Tuning the volume per atom of In2CdSe4 (P-42m) by strain along [100] under uniaxial stress

Calculations with PBE+D3(BJ) in CP2K are used to find the strain along [100] under uniaxial stress that gives In2CdSe4 (P-42m) a volume per atom of 28.61 Å³, with a tolerance of 0.01 Å³. Runs are available at -3.6, -2.4, -1.2 and 0 % and at no intermediate or further settings.

A first run at 0 % results in 28.73 Å³. It is known that stretching a crystal usually gives it more volume. With the current value too high, this points to -1.2 % as the next setting. The run gave 28.67 Å³. Drawing a straight line through the last two points puts the target near -2.4 %. The run at -2.4 %, the nearest available setting, gives 28.61 Å³. Since this is close enough to 28.61 Å³, the search is complete.